We want the pressure at which B2SbP (P-4m2) has a lattice parameter c of 4.916 Å, give or take 0.005 Å, and find it with rSCAN in GPAW. Only the settings 0, 2, 4, 6 and 8 GPa are available for runs.

We start at 4 GPa, which gives 4.880 Å.

So far the result is too low, and we know that pressure usually shortens the lattice parameters. That points to 2 GPa as the next setting. It gives 4.901 Å.

The linear estimate based on the last two results is about 0.6 GPa, so the next run is at 0 GPa, the nearest available setting. It gives 4.925 Å.

Since 0 GPa and 2 GPa are next to each other among the settings and the target of 4.916 Å lies between their results, there is nothing further to try. Neither is within the tolerance. The nearer result is 4.925 Å, for 0 GPa, and a straight line between the two reaches the target at about 0.7 GPa.

Summary of runs, earliest first:

| pressure (GPa) | c (Å) |
|---|---|
| 4 | 4.880 |
| 2 | 4.901 |
| 0 | 4.925 |